### Control of band gap in Si3Ge3N8 (Pm) by biaxial strain in the (001) plane

This memo describes a search for the biaxial strain in the (001) plane at which Si3Ge3N8 (Pm) has a band gap of 4.380 eV, with a tolerance of 0.020 eV. The calculations use HSE06@PBE in GPAW. The crystal structures used here had previously been relaxed with PBEsol. Only the following settings can be evaluated: 0, +0.75, +1.5 and +2.25 %.

An initial run is made at +0.75 % and gives 4.691 eV.

This is above the target. As a single run does not show in which direction to move, a second run is made at +2.25 %. It gives 4.382 eV. The result is close enough to the target, and the search stops after two runs.